This page records a search among 8 crystals that contain strontium for an effective hole mass of 0.435 mₑ, within 0.050 mₑ. Each candidate is calculated in turn with rVV10 in the unnamed plane-wave code.

Values of band gap, known for each candidate from previous calculations, are summarised in the following table.

| candidate | structure | band gap (eV) |
|---|---|---|
| SrPbO2 | Pmc2_1 | 1.128 |
| SrPb3O4 | I4mm | 1.637 |
| Sr3PbO4 | Amm2 | 1.736 |
| SrSnO2 | P4mm | 1.256 |
| SrSnO2 | Cmc2_1 | 0.984 |
| Sr2GeSnF8 | P4mm | 3.664 |
| SrSnBr4 | P4/nmm | 2.294 |
| Sr3PbO4 | I4mm | 2.239 |

The candidates were chosen with the help of a trend seen in earlier results for crystals that contain strontium: where the band gap is larger, the effective hole mass is mostly larger as well.

The search is started with SrSnBr4. Its effective hole mass is found to be 1.038 mₑ.

The value lies above the target, and a candidate with a smaller band gap is taken: Sr3PbO4 (Amm2) (1.736 eV), which gives 0.217 mₑ.

Since the value is too low, a larger band gap is looked for. Sr3PbO4 (I4mm) (2.239 eV) is chosen and gives 0.477 mₑ.

Since the result lies within the tolerance of the target, the search among the crystals is ended here, after three runs.